Adjusting biaxial strain in the (100) plane to set the density of Ti3VO8 (C2/m)

Target: a density of 4.244 g/cm³ (tolerance 0.005 g/cm³) for Ti3VO8 (C2/m), adjusted through the biaxial strain in the (100) plane. Method: MACE-MPA-0, MACE. Calculations are available only at -1.5, -0.75, 0, +0.75 and +1.5 %.

A first run was made at 0 %. It gives 4.193 g/cm³. The result is too low. The side of the next step is fixed by the fact that stretching a crystal usually lowers its density, and the run at −0.75 % gave 4.218 g/cm³. The last two results, connected by a straight line, meet the target at about −1.53 %. At −1.5 %, the closest available setting, the result is 4.243 g/cm³. The deviation from the target of 4.244 g/cm³ is within the tolerance, and the search ends after three runs.